Calculations with PBEsol, run in VASP 6.6.1, are used to find the pressure that gives Al2GaInO6 (R3) a minimum direct gap of 3.50 eV within 0.01 eV. The available settings are limited to 0, 2, 4 and 6 GPa, and no runs can be made at other values.

A first run is made at 0 GPa. It gives 3.34 eV.

Since the first run was made at an extreme setting and returned a value that was too low, the search can continue in one direction only. The next run used 4 GPa and gave 3.50 eV.

This value meets the tolerance, and no further runs are needed.